Calculations with r2SCAN+D3(BJ), run in VASP, were set up to find the pressure at which the volume per atom of Al3B5N8 (P-6m2) reached 9.897 Å³, give or take 0.090 Å³. Only a fixed set of settings was available for the simulations: 0, 2, 4, 6 and 8 GPa.

Starting at 0 GPa, the calculation returned 11.481 Å³. The value so far was too high. Since pressure lowers the volume per atom, the next run used 4 GPa, which gave 10.255 Å³. Fitting a straight line to the last two runs gave an estimate of about 5.2 GPa. The closest available setting was 6 GPa, and it yielded 9.894 Å³. With that, the target of 9.897 Å³ was met, and the search stopped.